The mean nearest-neighbour distance of TiWO5 (I4mm) was calculated with VASP 6.6.1 at the PBE level for several values of the pressure, until a value of 1.843 Å was reached within 0.003 Å. The search is limited to the values 0, 5, 10 and 20 GPa, at which calculations can be performed.

At 10 GPa, a value of 1.827 Å was obtained. The value obtained so far was too low. Since pressure usually brings the atoms closer together, the search moved to 0 GPa, which gave 1.861 Å. A linear estimate from the previous two runs suggests 5.3 GPa. Accordingly, 5 GPa was chosen as the nearest available setting, yielding 1.843 Å. This result agrees with the target within the tolerance, so that no further runs were required.